We seek, among 10 crystals of space group I4/mmm that contain sulfur, a crystal whose density is 4.3 g/cm³, to within 0.1 g/cm³. Candidates are calculated one after another with PET-OMat-S in UPET. The following table gives the known mean atomic mass of each candidate.

```
candidate,mean atomic mass (u)
Hf2Pb3S7,100.2
Ge3SeS2,60.2
Cu2PbS2,79.7
SnPb2SeS2,112.7
Sn3Se2S,91.0
Sn5Te4S,113.6
Li6SeS2,20.5
Ba2ZrS4,70.6
BaAu2S2,119.1
Zn5Te4S,86.9
```

In earlier results for crystals of space group I4/mmm that contain sulfur, the mean atomic mass and the density mostly rise together, so a higher mean atomic mass points to a higher density. This rule informs the choice.

The first candidate is Hf2Pb3S7. Its density comes out as 6.6 g/cm³.

The next candidate, Ge3SeS2, has a lower mean atomic mass of 60.2 u, since the last result was too high. It gives 4.7 g/cm³.

This is too high, so a crystal with a lower mean atomic mass comes next. It is Li6SeS2, with a mean atomic mass of 20.5 u, and it gives 2.1 g/cm³.

After three runs, the search has not found the wanted crystal. The results and the guiding rule place its mean atomic mass between 20.5 u and 60.2 u, with 4.3 g/cm³ as the aim. No untried candidate falls in this interval. The nearest value came from Ge3SeS2, with 4.7 g/cm³.